### Selecting from crystals of space group P-4m2 by longitudinal speed of sound

Calculations with PBEsol in VASP are used to find which of 13 crystals of space group P-4m2 has a longitudinal speed of sound of 6.252 km/s to within 0.200 km/s, treating one candidate at a time.

The table below gives the known mean atomic mass of every candidate.

| candidate | mean atomic mass (u) |
|---|---|
| InAuSb2 | 138.83 |
| Ga3InSb4 | 101.38 |
| HgCdSe2 | 117.74 |
| TiVC2 | 30.71 |
| YAlN2 | 35.98 |
| Al3InSb4 | 85.35 |
| Al2BiAs | 84.47 |
| NbSiC2 | 36.25 |
| In2SbP | 95.59 |
| Ga3AlAs4 | 66.98 |
| TlCuTe2 | 130.78 |
| Si3Sn | 50.74 |
| Al2SbAs | 62.66 |

The choice of the next candidate is guided by earlier results for crystals of space group P-4m2, in which a higher mean atomic mass is mostly accompanied by a lower longitudinal speed of sound. The first candidate is Ga3InSb4, with a calculated longitudinal speed of sound of 3.851 km/s. As the value is too low, a candidate with a lower mean atomic mass is selected, namely NbSiC2, with 36.25 u. Its result is 7.248 km/s. A straight line through the last two results puts the target at a mean atomic mass of about 55.35 u. Of the remaining candidates, Si3Sn comes closest (50.74 u), and it gives 6.162 km/s. The crystal thus meets the target of 6.252 km/s, and the search concludes.